## Control of the band gap of Al2GaAs2P (P3m1) by the biaxial strain in the (0001) plane

The aim is to find the biaxial strain in the (0001) plane that brings the band gap of Al2GaAs2P (P3m1) to 0.785 eV within 0.020 eV. We calculate this with PBEsol in VASP. We compute this quantity only at -3.6, -2.4, -1.2 and 0 %.

The search begins at 0 %, which yields 1.214 eV.

The search starts at one end of the range, where the value turns out too high. The remaining settings all lie on one side, and the run with -2.4 % returns 0.957 eV.

The straight line through the two most recent points crosses the target at roughly -4.0 %. Running at -3.6 %, as close as the settings allow, gives 0.778 eV.

With this value inside the tolerance around the target of 0.785 eV, the search concludes.